The aim of this search is to find the biaxial strain in the (111) plane at which the phonon-limited electron mobility at 300 K of BN (zinc blende) reaches 1149.1 cm²/(V s), within 20.0 cm²/(V s). Each run is a PBEsol calculation in Quantum ESPRESSO 7.5. Mobilities combine HSE06 bands (VASP) with GGA electron–phonon couplings (Quantum ESPRESSO). The set of settings for which runs can be carried out is fixed to -1, -0.5, 0, +0.5 and +1 %.

At +1 %, the first calculation gives 985.1 cm²/(V s).

The first run used the setting at one end of the available range, and its result was too low. Only settings on one side of it remain, so the next run uses 0 %, which gives 1140.8 cm²/(V s). That is close enough to the target of 1149.1 cm²/(V s), and the search stops after two runs.